**Finding the share of S replaced by Te that gives BaS (rock salt) its wanted transverse speed of sound**

At which share of S replaced by Te does the transverse speed of sound of BaS (rock salt) reach 1.97 km/s, within 0.03 km/s? Calculations with PBEsol in VASP 6.6.1 answer this. Only the settings 0, 25, 50, 75 and 100 % are available for a run, and the search stays within them.

Starting at 0 %, we find 2.42 km/s. The search starts at the end of the available range, but the value there is too high. As a result, every remaining candidate lies on one side, and 25 % comes next. It yields 2.24 km/s.

Still not far enough, so the search moves further to 50 %, which gives 2.08 km/s. Drawing a straight line through the last two results, we expect the target at about 67 %. The closest setting we can use is 75 %, which yields 1.95 km/s. This lies within the tolerance, so the search stops after four runs.